We look for the pressure that brings the mean nearest-neighbour distance of PbTiO3 (cubic perovskite) to 2.123 Å, within 0.002 Å, using CHGNet 0.3.0 calculations in the chgnet package. Only the settings 0, 2.5, 5 and 7.5 GPa are available for calculation.

The search opens at 2.5 GPa with a result of 2.140 Å. The current value is too high. It is known that pressure usually brings the atoms closer together, so the search shifts to 7.5 GPa and finds 2.122 Å. This one is within the tolerance, and the search finishes.